Finding the thickness of a film with (101) faces that gives ZrO2 (P4_2/nmc) a chosen minimum direct gap

Calculations with r2SCAN+D3(BJ) in the unnamed plane-wave code are used to find the thickness of a film with (101) faces at which the minimum direct gap of ZrO2 (P4_2/nmc) comes to 4.315 eV, within 0.003 eV. The available runs cover 5.9, 8.8, 11.8 and 14.7 Å and nothing in between.

The search opens at 14.7 Å, where the result is 4.309 eV. The search began at one boundary of the settings, where the value proved too low. Moving to the only side left, it tries 8.8 Å and finds 4.354 eV.

Between 8.8 Å and 14.7 Å the value should pass the target, so 11.8 Å is the next choice. The result is 4.316 eV. This lies close enough to the target to end the search.